This page tracks a search: what pressure brings the minimum direct gap of AlBiO3 (R3m) to 4.90 eV, to within 0.01 eV? The calculations use GLLB-SC in GPAW 26.7.0. A relaxation with PBEsol provides the crystal structures for these calculations. Only 0, 2.5, 5 and 7.5 GPa are available as settings for the runs.

The first run, at 0 GPa, gives 5.08 eV. We begin at the edge of the range and get a value that is too high. This leaves one direction open, so we continue with 5 GPa and obtain 4.90 eV. This meets the target of 4.90 eV within the tolerance, which ends the search after two runs.